Among 13 crystals that contain zinc, the search looks for one with an effective hole mass of 0.47 mₑ (within 0.02 mₑ). Each candidate is calculated separately with PBE in GPAW 26.7.0 with local orbitals. The calculations use structures that had first been relaxed with PBEsol.

Listed below is the minimum direct gap for each candidate, known from calculations carried out earlier.

| candidate | structure | minimum direct gap (eV) |
|---|---|---|
| Mg3Zn2CdSe6 | P3m1 | 1.3 |
| Mg2ZnCdS4 | Pm | 2.1 |
| CaZnC2O6 | R-3 | 5.0 |
| ZnGa2Se4 | I-4 | 1.6 |
| Zn4TeSe3 | Cm | 1.0 |
| Mg3Zn2CdS6 | P3m1 | 2.0 |
| MgZn2S3 | Imm2 | 2.5 |
| MgZn5O6 | Cm | 1.1 |
| MgZnSe2 | P3m1 | 1.7 |
| ZnBeS2 | P-4m2 | 3.3 |
| LiZnP | half-Heusler | 1.8 |
| ZnCdTe2 | P3m1 | 0.8 |
| Mg3Zn2CdTe6 | P3m1 | 1.2 |

For crystals that contain zinc, the minimum direct gap and the effective hole mass have mostly risen together in earlier results. Those with a larger minimum direct gap tend to have a larger effective hole mass, and this guides the choice. The search starts with LiZnP, whose effective hole mass turns out to be 0.23 mₑ. The last result is too low, so a crystal with a larger minimum direct gap is next: Mg2ZnCdS4, whose minimum direct gap is 2.1 eV. It gives 0.46 mₑ. The search stops here, since this crystal is the one that was looked for.